The aim is an ionisation energy of 5.13 eV for Sb2Se3 (single layer), within 0.02 eV, and the share of Se replaced by Te needed for it is determined by calculation (PBE+D3, SIESTA). The runs are limited to 0, 33.3, 66.7 and 100 %, and no other settings can be calculated.

A first run was made at 0 %, giving 5.34 eV.

The first run was made at an end of the available range, and the value obtained was too high. Only settings on one side therefore remain, and 33.3 % is used next. A value of 5.14 eV is obtained. The value is accepted, since it falls within the tolerance of the target. The search ends after two runs.